# Target uniaxial stress for TiNbSi2Ge2 (F222) and the strain along [010] under uniaxial stress that yields it

The uniaxial stress of TiNbSi2Ge2 (F222) depends on the strain along [010] under uniaxial stress. Which strain along [010] under uniaxial stress gives 5.293 GPa, within 0.600 GPa? PBEsol calculations in VASP 6.6.1 are used to find out. Runs are available only at -2, -1, +1 and +2 %.

The search starts at +1 %. The result is 2.876 GPa.
The value is too low, and more stretching needs more tensile stress. So +2 % comes next. It gives 5.445 GPa.
This meets the target of 5.293 GPa. No further runs.